At which strain along [100] under uniaxial stress does the band gap of SrSnS3 (Pnma) reach 0.98 eV, within 0.01 eV? We answer this with calculations using PBE in VASP 6.6.1. Before these calculations, the structures had been relaxed with PBEsol, which is a different method. The available settings are 0, +1.5, +3 and +4.5 %. Values between them cannot be run.

Starting at 0 %, the calculation gives 0.75 eV. The result of the first run, made at the edge of the range of settings, was below the target. This leaves settings on one side only. Of these, +1.5 % is run next, with the result 0.82 eV. A linear estimate from the last two runs puts the target near +4.9 %. We use the closest available setting, +4.5 %. It gives 0.98 eV. This lies within the tolerance around the target, and the search is complete after three runs.